Which of these 10 crystals that contain titanium has a formation energy of -0.336 eV/atom, within 0.040 eV/atom? We calculate the formation energy one candidate at a time with HSE06 in the unnamed code. The table below collects the mean nearest-neighbour distance of each candidate, taken from earlier calculations.

```
candidate    structure  mean nearest-neighbour distance (Å)
TiPd7            Fm-3m                               2.7589
Ti2NbSi4Ge2       C222                               2.5605
TiTa2W         Heusler                               2.8080
Ti3Co4Cu          R-3m                               2.4301
Ti4Ni3PtGe4      P-43m                               2.4503
ScTiN2            R-3m                               2.1456
HfTi2N            Cmmm                               2.1015
TiAlPt2         P4/mmm                               2.6668
Ti2Mo2SiGe        P4mm                               2.5592
TiMoSi4           F222                               2.4919
```

Previous calculations on crystals that contain titanium show a pattern: where the mean nearest-neighbour distance is larger, the formation energy is mostly higher as well. This steers our choice.

First up is ScTiN2, with a formation energy of -1.968 eV/atom. Too low. Going to a larger mean nearest-neighbour distance, we tried TiTa2W (2.8080 Å) and got 0.010 eV/atom. Drawing a straight line through the two latest results, the target should sit at a mean nearest-neighbour distance of roughly 2.6921 Å. Among those left, TiAlPt2 is nearest at 2.6668 Å. Its result is -1.102 eV/atom. A straight line through the last two results puts the target at a mean nearest-neighbour distance of about 2.7641 Å. Of the candidates left, TiPd7 comes closest, with 2.7589 Å, and it gives -0.408 eV/atom. The search ends here without a match. Going by the results so far and the rule that guided the search, the crystal we want should have a mean nearest-neighbour distance between 2.7589 Å and 2.8080 Å, but none of the untried candidates falls in that range. The closest result came from TiPd7, at -0.408 eV/atom.